Calculations with SIESTA 5.4.2 at the BLYP level are employed to determine the biaxial strain in the (110) plane at which the density of Lu3InC (Pm-3m) equals 9.49 g/cm³ within 0.02 g/cm³. It should be kept in mind that the available settings are limited to -0.8, 0, +0.8 and +1.6 %.

Starting at 0 %, one obtains 9.60 g/cm³.

The result so far was too high, and since stretching a crystal usually lowers its density, the next run used +1.6 %, which gave 9.36 g/cm³.

Linear estimation from the two most recent results places the target near +0.73 %. The closest setting on offer is +0.8 %, where the result is 9.48 g/cm³.

This lies within the tolerance, and the search ended there.